### Determination of the thickness of a film with (001) faces that gives YN (rock salt) a prescribed minimum direct gap

The question considered here is at which thickness of a film with (001) faces the minimum direct gap of YN (rock salt) reaches 0.64 eV, to within 0.01 eV. It is answered by calculations with r2SCAN in VASP. The available settings are restricted to 7.3, 9.7, 12.1 and 14.6 Å, and no intermediate values can be computed.

Starting at 14.6 Å, one obtains 0.60 eV. The search began at a setting at the edge of the range, where the value proved too low. This leaves settings on a single side, of which 12.1 Å comes next. Its result is 0.63 eV. This value lies within the tolerance, so no further runs are needed.